### Searching crystals that contain tellurium for a target elastic constant C44

Which of 10 crystals that contain tellurium has an elastic constant C44 of 15.54 GPa, within 0.20 GPa? We calculated the elastic constant C44 for one candidate at a time with bond-order in LAMMPS 22 Jul 2025. For each candidate, the volume per atom from earlier calculations is as follows:

\begin{tabular}{lr}
\hline
candidate & volume per atom (Å³) \\
\hline
Cd2TeSe (P3m1) & 30.67 \\
CdTe (wurtzite) & 34.09 \\
CdTe (zinc blende) & 34.09 \\
ZnTe (zinc blende) & 27.39 \\
Cd2TeSe (R3m) & 30.66 \\
Cd5Te4Se (R3m) & 32.66 \\
ZnCdTe2 (P3m1) & 30.71 \\
Zn4CdTe5 (R3m) & 28.58 \\
ZnTe (wurtzite) & 27.41 \\
ZnCd4Te5 (R3m) & 32.67 \\
\hline
\end{tabular}

Going by earlier results for crystals that contain tellurium, candidates with a larger volume per atom should mostly have a lower elastic constant C44, so the choice is made on that basis.

Starting with Zn4CdTe5, we obtain 20.03 GPa. That is too high, so next is a crystal with a larger volume per atom: Cd5Te4Se, at 32.66 Å³. It gives 15.43 GPa. That identifies the crystal sought, and no further candidates are needed.